The task was to find which of 9 single layers had a minimum direct gap of 1.6 eV, within 0.1 eV. The minimum direct gap was calculated with revPBE in SIESTA 5.4.2 for one candidate at a time. Before the search began, we collected the mean nearest-neighbour distance of each candidate from earlier calculations, as shown in the table.

```
candidate  mean nearest-neighbour distance (Å)
MoSe2                                    2.581
WO2                                      2.063
ZrBrN                                    2.423
MoS2                                     2.430
ZrSnS4                                   2.595
PtO2                                     2.063
V2O5                                     1.709
MoO2                                     2.051
MoTe2                                    2.774
```

The choice of the next candidate followed earlier results for single layers, in which a larger mean nearest-neighbour distance was mostly accompanied by a smaller minimum direct gap. We started with ZrSnS4, which gave 0.8 eV. Because the last result was too low, MoO2, with a smaller mean nearest-neighbour distance of 2.051 Å, was calculated next and gave 1.7 eV. This crystal met the requirement, and no further candidates were checked.